For 12 crystals of space group C2/m, PET-OMat-S+D3(BJ) calculations in UPET determine the maximum zone-centre phonon frequency without LO shift one crystal at a time until one matches 648.84 cm⁻¹ within 20.00 cm⁻¹.

The table below shows the bulk modulus of each candidate, as found in earlier calculations.

| candidate | bulk modulus (GPa) |
|---|---|
| PtSnSe2S2 | 39.09 |
| NbBiCl8 | 11.61 |
| ZrHfN2Cl2 | 54.88 |
| NbBiBr8 | 12.03 |
| Y3Sc4N7 | 178.93 |
| NbBiI8 | 13.06 |
| Sc4GaInN6 | 200.94 |
| CaCdCl4 | 18.87 |
| Bi2Sb4Te6Se3 | 28.48 |
| LaSc6InN8 | 178.83 |
| VSn4S10 | 36.12 |
| Sn3Se4S2 | 33.82 |

This trend holds for crystals of space group C2/m in earlier results: as the bulk modulus gets higher, the maximum zone-centre phonon frequency without LO shift mostly gets higher. It guides which candidate comes next.

The search begins with Y3Sc4N7, which gives 625.41 cm⁻¹.

The result falls short of the target. We pick Sc4GaInN6, with a higher bulk modulus of 200.94 GPa, and obtain 658.95 cm⁻¹.

This crystal meets the target, and the search ends.